Searching among crystals that contain tin for a chosen band gap

We look for a crystal with a band gap of 0.95 eV, within 0.07 eV, among 15 crystals that contain tin. Each candidate is calculated separately with LDA, using CP2K. Previous calculations supply the mean nearest-neighbour distance of all candidates, as shown in the table below.

\begin{tabular}{lrr}
\hline
candidate & structure & mean nearest-neighbour distance (Å) \\
\hline
Zr5AlSn3 & P6\_3/mcm & 2.83 \\
SiGeSnN4 & I2\_12\_12\_1 & 1.79 \\
Cd2SnPb2Te5 & R3m & 3.05 \\
GeSnTeS & R3m & 2.76 \\
GeSnBi4Te8 & C2/m & 3.03 \\
SnPb3Se4 & P4/mmm & 2.97 \\
MgSn2O3 & P4/nmm & 2.14 \\
Ni3Sn2S2 & R-3m & 2.30 \\
ZrTiSn2O6 & I4mm & 1.99 \\
SiGe4SnN8 & C2/m & 1.91 \\
SnSeS & P6\_3mc & 2.62 \\
Sn3Se4S2 & Cm & 2.63 \\
SiSn & Pmma & 2.49 \\
ZrNiSn & half-Heusler & 2.60 \\
SiSn & Cc & 2.44 \\
\hline
\end{tabular}

Among crystals that contain tin, a larger mean nearest-neighbour distance has mostly gone together with a smaller band gap in earlier results, and the search uses this as a guide.

The first candidate is GeSnBi4Te8, and its band gap comes out as 0.29 eV. As the result falls short of the target, we turn to a crystal with a smaller mean nearest-neighbour distance, namely Sn3Se4S2 (2.63 Å), which yields 0.37 eV. To raise the value toward the target, we move to a smaller mean nearest-neighbour distance with SiSn (Cc), whose mean nearest-neighbour distance is 2.44 Å. Its result is 0.18 eV. The result for SiSn (Cc) went in the opposite direction to what the rule of thumb suggests, so the mean nearest-neighbour distance is not the whole story. We go on with the search. Since the last result is too low, SiGe4SnN8 is chosen next for its smaller mean nearest-neighbour distance of 1.91 Å. The calculation gives 1.87 eV. A straight line through the last two results puts the target at a mean nearest-neighbour distance of about 2.20 Å. Of the crystals left, MgSn2O3 comes nearest (2.14 Å), and it gives 0.99 eV. The result falls within the tolerance, so this crystal is the one sought, found after five runs.